The aim is a strain normal to the plane of -1.6 % (tolerance 0.2 %) for Mg2PN3 (Cmc2_1), to be reached by adjusting the biaxial strain in the (100) plane. All runs are carried out with VASP 6.6.1 at the r2SCAN level. Only the settings -2.4, -1.2, +1.2 and +2.4 % can be used for runs.

The first run, at -2.4 %, gives 1.8 %. The current value being too high, the next setting is taken on the side indicated by the fact that a crystal that is stretched in a plane usually gets thinner across it. At -1.2 %, 0.9 % is found.

On a straight line through the last two results the target lies near +2.1 %. This is approximated by +2.4 %, which gives -1.5 %. The target of -1.6 % is thus reached within the tolerance, and the search ends here.